This section describes a search: at which strain along [110] under uniaxial stress does the Fermi velocity of TiAl3 (I4/mmm) come to 5.045 ×10⁵ m/s, within 0.010 ×10⁵ m/s? The calculations were done with r2SCAN, using VASP. The choice is limited to -2.4, -1.6, -0.8 and 0 %. Runs at other settings are not possible.

The first run, at 0 %, gives 4.945 ×10⁵ m/s.

Because the first run already sat at the end of the range and came out too low, every remaining setting lies on one side of it. We therefore continued with −1.6 % and obtained 5.135 ×10⁵ m/s.

A linear estimate from the last two runs puts the target near −0.84 %. We run at −0.8 %, the closest setting available, and get 5.040 ×10⁵ m/s.

This meets the target of 5.045 ×10⁵ m/s within the tolerance, so no further runs are needed.